## Finding a crystal with a given minimum direct gap among crystals that contain gallium

The question is which of 11 crystals that contain gallium has a minimum direct gap of 9.055 eV within 0.200 eV. To answer it, we calculate the minimum direct gap with G0W0@PBE in VASP 6.6.1, taking the candidates one by one. The starting point for these calculations was a set of structures already relaxed with r2SCAN.

The mean atomic mass of each candidate is known beforehand and is listed below.

```
candidate           mean atomic mass (u)
Ga2HgSe4 (I-4)                        94
AlGaB2N4 (Cm)                         22
Al2Ga3InAs6 (P3m1)                    69
MgAlGaSe4 (I-4)                       62
YScGaN3 (Imm2)                        41
ScGaO3 (P6_3/mmc)                     33
GaIn3O6 (R3)                          51
GaIn3As2P2 (Pmm2)                     78
GaBAs2 (P-4m2)                        58
Ga2In2AsP3 (Pm)                       67
GaF3 (R-3c)                           32
```

Since earlier results for crystals that contain gallium mostly pair a higher mean atomic mass with a smaller minimum direct gap, we can use the mean atomic mass to steer the search among these candidates.

1. We start with YScGaN3, whose minimum direct gap comes out as 2.474 eV.
2. As the last result is too low, we pick GaF3, whose mean atomic mass of 32 u is lower, and find 9.107 eV.

The result lies close enough to the target of 9.055 eV, and this crystal is therefore the one sought.